Screening crystals that contain potassium by volume per atom

We have 10 crystals that contain potassium. We want one with a volume per atom of 15.78 Å³, give or take 0.80 Å³. Each candidate is calculated in turn with HSE06 in VASP.

For each candidate, the mean atomic mass is already known:

| candidate | mean atomic mass (u) |
|---|---|
| KN3 (R-3m) | 20 |
| K3SbO4 (P-43n) | 38 |
| Rb2K2Br2O (I4/mmm) | 61 |
| KLiZnTe2 (I-4m2) | 73 |
| KNaTa2O6 (P4/mmm) | 52 |
| KMg2GaS4 (I-42m) | 36 |
| KNbSe3 (cubic perovskite) | 74 |
| KLiHgTe2 (I-4m2) | 100 |
| KMg4As2P (P4/mmm) | 40 |
| KNaTaNbO6 (Pmmm) | 43 |

We know something from earlier results. In crystals that contain potassium, the volume per atom is mostly larger when the mean atomic mass is higher. The search uses this.

We start with KNaTaNbO6. The result is 12.42 Å³.

We are below the target. We pick a crystal with a higher mean atomic mass. That is KNaTa2O6, with 52 u, and it gives 12.46 Å³.

Too low. The next choice is Rb2K2Br2O, whose mean atomic mass is higher, at 61 u. Its result is 33.99 Å³.

The search ends here without a match. From the results so far and the rule that guided the search, the wanted crystal should have a mean atomic mass between 52 u and 61 u. None of the untried candidates has a mean atomic mass in that range. The closest result was that of KNaTa2O6, at 12.46 Å³.